## Screening films with (11-20) faces for a target electron affinity

This search looks among 10 films with (11-20) faces for an electron affinity of 4.055 eV within 0.060 eV. Candidates are taken one by one, and each is calculated with LDA in VASP 6.6.1. The crystal structures used here had been relaxed beforehand with PBEsol. For each candidate, the band gap is available from earlier calculations:

```
candidate         crystal structure    film  band gap (eV)
ZnGeN2(11-20)                   R3m   4.8 Å           0.60
GaAgBrN(11-20)                  R3m  10.0 Å           0.66
CuAgBrCl(11-20)                P3m1   7.9 Å           1.08
MgZnSe2(11-20)                 P3m1   8.2 Å           2.30
TlSbPBr(11-20)                  R3m   6.0 Å           0.94
GaAs(11-20)                wurtzite   8.0 Å           1.30
LiAgCl2(11-20)                  R3m   4.0 Å           3.25
Ge3TeSeS(11-20)                P3m1   4.0 Å           0.81
GeSn4Te5(11-20)                R-3m   4.4 Å           0.50
AlInCu2O4(11-20)              P-3m1   7.7 Å           0.41
```

For films with (11-20) faces, earlier results suggest that the electron affinity is mostly smaller where the band gap is larger. We use this as a guide.

The first candidate is Ge3TeSeS(11-20), and its electron affinity comes out as 4.162 eV. The value is too high. TlSbPBr(11-20), whose band gap is larger at 0.94 eV, comes next and gives 4.237 eV. This goes against the rule: TlSbPBr(11-20) is further from the target, not closer. The band gap evidently does not decide everything, and the search goes on. Because the last result is too high, the next choice is CuAgBrCl(11-20), a crystal with a larger band gap (1.08 eV). It gives 4.733 eV. Contrary to the rule of thumb, CuAgBrCl(11-20) takes us away from the target. More than the band gap is at play, so the search continues. Since the result is above the target, the next candidate should have a larger band gap. We choose MgZnSe2(11-20) (2.30 eV), which gives 3.940 eV. The value is too low. GaAs(11-20), whose band gap is smaller at 1.30 eV, comes next and gives 4.082 eV. With this result inside the tolerance, the search stops here, after five runs.